Biaxial strain in the (0001) plane as a handle on the mean nearest-neighbour distance of SiGe (P-3m1)

For SiGe (P-3m1), the task is to tune the biaxial strain in the (0001) plane until the mean nearest-neighbour distance is 2.4535 Å to within 0.0020 Å. The calculations were done with LAK in VASP 6.6.1. The calculations can only be done at 0, +1.5, +3 and +4.5 %. Any answer has to come from that set.

The first setting tried is 0 %, which gives 2.4251 Å.
The value so far is too low. Since stretching a crystal usually moves its atoms apart, the next setting to try is +3 %, which gave 2.4548 Å.
This one is inside the tolerance, which ends the search.